To identify a crystal with a formation energy of -0.4222 eV/atom (tolerance 0.0300 eV/atom) among 8 crystals that contain niobium, candidates were calculated sequentially with PBE+D3(BJ) in GPAW. Known values of the mean atomic mass for all candidates are given in the following table.

| candidate | structure | mean atomic mass (u) |
|---|---|---|
| NbW3SeS7 | Pm | 78.98 |
| Nb2ReWS8 | P-6m2 | 67.70 |
| Nb4Se7S | Pm | 79.71 |
| NbPtTe2Se2 | Pm | 116.85 |
| TaNbMo2O11 | R3m | 42.78 |
| ScNbSe4 | P2/m | 75.62 |
| NbBr2Cl2 | Cm | 64.72 |
| NbWI2N2 | Cm | 93.09 |

Earlier results for crystals that contain niobium show that those with a higher mean atomic mass mostly have a higher formation energy. This guides the choice of candidates.

1. The first candidate is TaNbMo2O11. Its formation energy comes out as -2.3260 eV/atom.
2. Too low. Moving to a higher mean atomic mass, the next run is NbPtTe2Se2 (mean atomic mass 116.85 u), with a result of -0.4100 eV/atom.

With -0.4100 eV/atom, NbPtTe2Se2 meets the target. No further candidates are calculated.